The biaxial strain in the (0001) plane at which MnSnO3 (R-3) reaches a chosen mean nearest-neighbour distance

The mean nearest-neighbour distance of MnSnO3 (R-3) depends on the biaxial strain in the (0001) plane, and the task is to find the setting at which it equals 2.12 Å within 0.01 Å. All calculations use PBE in VASP 6.6.1. Only the settings -3, -1.5, 0, +1.5 and +3 % are available for the runs.

The first calculation, at -1.5 %, gives 2.07 Å.

So far the value is too low. Since stretching a crystal usually moves its atoms apart, the next setting should lie on the side that corrects this, and +1.5 % was chosen. It gave 2.10 Å.

By a linear estimate from the two most recent runs, the target lies at about +3.5 %. The calculation at the nearest available setting, +3 %, gives 2.12 Å.

This is within the tolerance, and the search ends here after three runs.